The biaxial strain in the (111) plane giving RbZnF3 (cubic perovskite) a density of 4.643 g/cm³ (within 0.004 g/cm³) is sought. Each run uses PBE in the unnamed code. Runs are available only at 0, +0.5, +1 and +1.5 %.

Run 1, at 0 %: 4.699 g/cm³.

Because stretching a crystal usually lowers its density, a value that is too high calls for a step toward +1 %. Run at +1 %: 4.641 g/cm³.

This is within the tolerance around the target of 4.643 g/cm³, so the search ends here after two runs.